The aim is to identify, among 13 films with (10-10) faces that contain copper, a crystal with a work function within 0.06 eV of 4.20 eV. The work function is obtained with PBEsol in Quantum ESPRESSO for a single candidate at a time. The mean nearest-neighbour distance of each candidate, known from earlier calculations, is listed in the table below.

```
candidate,crystal structure,film,mean nearest-neighbour distance (Å)
NbCu(10-10),NiAs type,10.3 Å,2.383
Al3Cu(10-10),P-3m1,9.7 Å,2.546
CuRhO2(10-10),R-3m,4.4 Å,1.839
In2CuAu(10-10),P-3m1,7.3 Å,2.611
Ni6Cu2AuSn3(10-10),P-3m1,10.9 Å,2.488
LiCdCu2(10-10),P6_3/mmc,11.0 Å,2.472
CoCu(10-10),NiAs type,8.5 Å,2.407
AlCu(10-10),R-3m,4.8 Å,2.461
CuAuSn2(10-10),P-3m1,7.3 Å,2.628
Mg3Zn2CuO6(10-10),–,"10 Å, Cu at the surface",1.996
CuScO2(10-10),R-3m,3.7 Å,1.859
CoCuSn2(10-10),P-3m1,6.9 Å,2.495
InCuO2(10-10),R-3m,4.8 Å,1.870
```

For films with (10-10) faces that contain copper, previous results indicate that the work function is mostly smaller where the mean nearest-neighbour distance is larger. The choice of the next candidate is based on this trend.

The first calculation concerns InCuO2(10-10), and the result is 5.41 eV.

A larger mean nearest-neighbour distance is called for, as the last value was too high. For LiCdCu2(10-10), with a mean nearest-neighbour distance of 2.472 Å, the calculation gives 4.18 eV.

Its value lies within the tolerance, and this crystal is accordingly the one that was sought. The search required two runs.